**Dependence of the density of TaNb5N6 (P-6m2) on the pressure**

This section determines the pressure that brings the density of TaNb5N6 (P-6m2) to 9.968 g/cm³, to within 0.030 g/cm³, using PBE as implemented in VASP. Calculations are available only at the settings 0, 5, 10 and 20 GPa.

The initial run is made at 0 GPa and gives 9.416 g/cm³. It is established that pressure raises the density. Since the value so far is too low, the search moved to 10 GPa, where the calculation gave 9.696 g/cm³.

A linear estimate from the last two results places the target near 19.7 GPa. The closest setting that can be used is 20 GPa, and it yields 9.954 g/cm³. This is close enough to the target of 9.968 g/cm³, and the search stops.